Search among crystals of space group P3m1 for a specified value of the effective hole mass

Which of 8 crystals of space group P3m1 has an effective hole mass of 0.784 mₑ, to within 0.020 mₑ, is determined by calculating one candidate after another with RPBE in VASP 6.6.1. The minimum direct gap of each candidate, known from earlier calculations, is listed in the following table.

```
candidate  minimum direct gap (eV)
AlBN2                          4.8
ZrSiC2                         0.9
HfSiC2                         0.9
AlBP2                          1.2
Zn2TeSe                        0.5
B2PN                           0.8
GaBSbP                         0.8
AlBSbP                         1.0
```

Candidates were chosen with reference to earlier results for crystals of space group P3m1, which show that a larger minimum direct gap mostly goes with a larger effective hole mass.

1. The search is started with B2PN, which gives 0.326 mₑ.
2. This result is too low, so a crystal with a larger minimum direct gap is taken next: AlBN2, with a minimum direct gap of 4.8 eV. It gives 0.792 mₑ.

As this value lies within the tolerance of the target, the search among the crystals was concluded with this candidate.